# Looking through crystals that contain phosphorus for the right transverse speed of sound

Here is the search for a transverse speed of sound of 4.5 km/s, within 0.1 km/s, among 10 crystals that contain phosphorus. Each candidate was calculated in turn with LDA in CP2K 2026.2.

I have listed the volume per atom for every candidate below, as known from earlier calculations.

| candidate | volume per atom (Å³) |
|---|---|
| Al3As2P (Imm2) | 21.516 |
| Al3P2N (P3m1) | 16.438 |
| Ga3AsP2 (P3m1) | 20.517 |
| Al3AsP2 (P3m1) | 20.752 |
| GaIn2SbP2 (P3m1) | 25.817 |
| Al2InAsP2 (P3m1) | 22.339 |
| AlIn2AsP2 (P3m1) | 24.029 |
| Ga4SbAsP2 (P-42m) | 22.210 |
| In3BAs2P2 (Pmm2) | 22.078 |
| Ga4SbAsP2 (I-4) | 22.130 |

The guide here was a trend from earlier results for crystals that contain phosphorus, in which a larger volume per atom mostly comes with a lower transverse speed of sound.

First up was In3BAs2P2, with a result of 2.4 km/s. Too low, so I picked Al3P2N, whose volume per atom of 16.438 Å³ is smaller. Its result was 4.5 km/s. So the answer is Al3P2N, at 4.5 km/s. It took two runs.